Calculations with VASP 6.6.1 at the PBEsol level were used to find the strain along [110] under uniaxial stress for which the transverse strain of YAgTe2 (P-42_1m) lies within 0.1 % of 0.3 %. I could run the calculations only at the following settings: -2, -1, +1 and +2 %.

The first run, at +1 %, gave -0.3 %.

The last result was too low, and because a crystal that is stretched in one direction usually shrinks across it, the following run used -1 %. It returned 0.3 %. This is within the tolerance, so the search ended there after two runs.